The question addressed by these PBE+D3 calculations in CP2K is at which strain along [001] under uniaxial stress the minimum direct gap of AlGa3As2P2 (Pmm2) equals 1.030 eV, within a tolerance of 0.006 eV. The calculations start from structures that had previously been relaxed with PBE. Only the settings -1, 0, +1 and +2 % were available for the runs.

The first run, at 0 %, gives 1.072 eV. As the result is too high and the direction of change is not yet known, we try +2 % next and obtain 0.976 eV. From the last two runs, a linear estimate puts the target at about +0.9 %. The closest setting available is +1 %, and there the result is 1.027 eV. Since this falls within the tolerance, the search is finished.